The aim is to find the biaxial strain in the (0001) plane at which the mean nearest-neighbour distance of MoSe2 (P6_3/mmc) reaches 2.514 Å, within 0.001 Å. Calculations with PBE+D3(BJ) in GPAW are used to answer this. The choice is limited to -2, -1, 0, +1 and +2 %, because runs were possible only at these settings.

Starting at 0 % gives a value of 2.526 Å.

Up to this point the value was too high. It is known that stretching a crystal usually moves its atoms apart, so the search moved to -2 % and obtained 2.514 Å.

The difference from the target is within the tolerance, and the search was complete after two runs.